Using VASP 6.6.1 with r2SCAN+D3(BJ), we calculate the minimum direct gap of one candidate at a time until one of the 8 crystals of space group R3m comes within 0.03 eV of 1.36 eV. The crystal structures were relaxed beforehand with a different method, PBE+D3(BJ).

We do know one thing in advance: the mean atomic mass of each candidate, listed below.

```
candidate,mean atomic mass (u)
AlInCdS4,54.64
BiSbSe3,113.53
In2PI,96.88
InTe,121.21
GaInSeS,73.89
In2PCl,74.02
HgPbTeSe,153.59
In2PBr,85.13
```

For crystals of space group R3m, earlier results give a useful rule: the mean atomic mass and the minimum direct gap mostly move in opposite directions, so a higher mean atomic mass points to a smaller minimum direct gap. We let this guide the search. The first candidate is In2PBr, and its minimum direct gap comes out as 1.45 eV. To bring the result down, we pick a crystal with a higher mean atomic mass, namely In2PI at 96.88 u. The calculation gives 1.37 eV. In2PI meets the target with 1.37 eV, after two runs.